Among 10 crystals that contain silver, we look for one whose bulk modulus is 48 GPa, allowing 2 GPa. Each candidate's bulk modulus is calculated in turn using PET-OMAD-S in UPET. For reference, the table lists the formation energy of each candidate, taken from earlier calculations.

| candidate | structure | formation energy (eV/atom) |
|---|---|---|
| CuAgPdSb | P3m1 | 0.112 |
| CuAg | P4/mmm | 0.098 |
| Ba2Ag2CS | P-6m2 | -0.083 |
| ScAlCuAgS4 | I-4 | -0.970 |
| Cs2AgSbI6 | P4/mmm | -0.921 |
| Na2Ag3Cl5 | C2/m | -0.980 |
| Mg4Ag4Bi3Sb | P-43m | -0.174 |
| AgSbTe2 | R-3m | -0.082 |
| CuAg2Sn | P2_1/m | 0.000 |
| LiAg | CsCl type | -0.183 |

Earlier results for crystals that contain silver show that those with a higher formation energy mostly have a higher bulk modulus, and we use this to guide the choice of the next candidate.

Beginning with CuAg2Sn, we find a bulk modulus of 100 GPa.

That is too high, so the next candidate should have a lower formation energy: Cs2AgSbI6, with -0.921 eV/atom, which gives 19 GPa.

As this falls short, the next choice is LiAg, whose formation energy of -0.183 eV/atom is higher, and its result is 48 GPa.

The search is thus finished after three runs, since this crystal is the one we set out to find.